Finding the strain along [11-20] under uniaxial stress that gives Al4TeSeS2 (P3m1) its desired minimum direct gap

At which strain along [11-20] under uniaxial stress does the minimum direct gap of Al4TeSeS2 (P3m1) reach 0.784 eV, within 0.008 eV? Calculations with LDA in VASP are used to answer this question. The geometries were not optimised in these calculations but taken from an earlier relaxation with PBE+D3(BJ). Calculations are available only at the following settings: 0, +1, +2 and +3 %.

At 0 %, the starting point, the calculation returns 0.949 eV. Since the first run already used an extreme setting and its result came out too high, there was no choice about the direction of the next step. That step was +1 %, with a result of 0.892 eV. On a linear estimate from the last two runs, the target lies near +2.9 %. The nearest setting on offer is +3 %, with a result of 0.779 eV. With this result inside the tolerance, the search is complete after three runs.